We look for a volume per atom of 16.94 Å³, within 0.80 Å³, among 8 crystals of space group Fm-3m. Each candidate is calculated in turn with HSE06 in VASP.

For every candidate the mean atomic mass is known in advance. It is given in the table below.

\begin{tabular}{lr}
\hline
candidate & mean atomic mass (u) \\
\hline
RuPb2BiO6 & 82.04 \\
ScTaSn2O6 & 55.93 \\
K2PtCl6 & 54.00 \\
Cs2AgBiCl6 & 79.54 \\
Ba2TiNbO6 & 51.14 \\
Ba2TiPbO6 & 62.57 \\
Rb2PtCl6 & 64.30 \\
Cs2PtCl6 & 74.84 \\
\hline
\end{tabular}

For crystals of space group Fm-3m, earlier results suggest that mean atomic mass and volume per atom rise together: a higher mean atomic mass usually means a larger volume per atom. This is how the candidates are chosen.

We start with Ba2TiNbO6. Its volume per atom comes out as 13.09 Å³. Too low, so a higher mean atomic mass is wanted next. ScTaSn2O6, with 55.93 u, gives 13.28 Å³. The result is too low. We move to a crystal with a higher mean atomic mass, Ba2TiPbO6 (62.57 u), which gives 13.96 Å³. That is below the target, so the next candidate has a higher mean atomic mass: Rb2PtCl6, at 64.30 u. It gives 28.89 Å³. Summary after four runs: the wanted crystal should have a mean atomic mass somewhere between 62.57 u and 64.30 u, going by the results and the rule behind the search. The untried candidates all lie outside this range, so the search ends here. The closest value obtained was 13.96 Å³, for Ba2TiPbO6.